Which of 8 crystals that contain lanthanum has a band gap of 4.154 eV, within 0.200 eV? To answer this, we calculate the band gap of one candidate after another with r2SCAN in the unnamed code. The structures on which these results rest had been relaxed with PBEsol beforehand.

For all candidates, the mean atomic mass is known in advance. The values are as follows.

| candidate | mean atomic mass (u) |
|---|---|
| LaScTa2O8 (Cm) | 56.1 |
| LaCuSn (P6_3/mmc) | 107.1 |
| LaSe (rock salt) | 108.9 |
| LaC2 (I4/mmm) | 54.3 |
| LaAl2BiO6 (P4/nbm) | 49.8 |
| LaNiC2 (Amm2) | 55.4 |
| LaLuAl2O6 (I-42m) | 46.4 |
| LaNbO4 (P2_1) | 49.3 |

Since earlier results for crystals that contain lanthanum show that a higher mean atomic mass mostly accompanies a smaller band gap, we let the mean atomic mass guide the choice.

The first candidate is LaC2. Its band gap comes out as 0.000 eV. As the result is too low, we proceed to LaLuAl2O6 (I-42m), whose mean atomic mass of 46.4 u is lower. The calculation gives 4.398 eV. A linear estimate from the last two results places the target near a mean atomic mass of 46.8 u. The closest remaining candidate is LaNbO4, with 49.3 u. It yields 3.765 eV. With these results in hand, the search ends without a match. Taken together with the rule that guided the search, the evidence places the wanted crystal's mean atomic mass between 46.4 u and 49.3 u, yet none of the untried candidates falls in that interval. The closest value found was that of LaLuAl2O6 (I-42m), at 4.398 eV.